**Tuning the longitudinal speed of sound of CdTe (zinc blende) by biaxial strain in the (001) plane**

Target: a longitudinal speed of sound of 3.200 km/s for CdTe (zinc blende), within 0.005 km/s. Parameter: biaxial strain in the (001) plane. Method: PBEsol in Quantum ESPRESSO 7.5. Settings other than 0, +1.2, +2.4 and +3.6 % cannot be run.

The first run, at 0 %, gives 3.232 km/s. The first run used a setting at one end of the range, and its result was too high. Only settings on one side of it remain, so +1.2 % is run next. It gives 3.203 km/s. The result is within the tolerance, so no further runs are needed. Total: two runs.